The aim was to find the share of Pb replaced by Sn at which the transverse speed of sound of PbTe (rock salt) came to 1.713 km/s, within 0.010 km/s. The runs used PET-OMAD-S in UPET 0.3.1. Only a fixed set of settings was available for the simulations: 0, 25, 50, 75 and 100 %.

Starting at 50 %, the calculation returned 1.679 km/s. Since the result fell short and a single run said nothing about the direction, 25 % was tried next. It gave 1.629 km/s. According to a linear estimate from the last two points, the target lay at about 67 %. The run at 75 %, the nearest setting, gave 1.740 km/s. No setting hit the mark. The neighbours 50 % and 75 % bracketed 1.713 km/s, yet both missed by more than the tolerance allowed. Of the two, 75 % came closest, with 1.740 km/s, and a straight line through both results crossed the target near 64 %.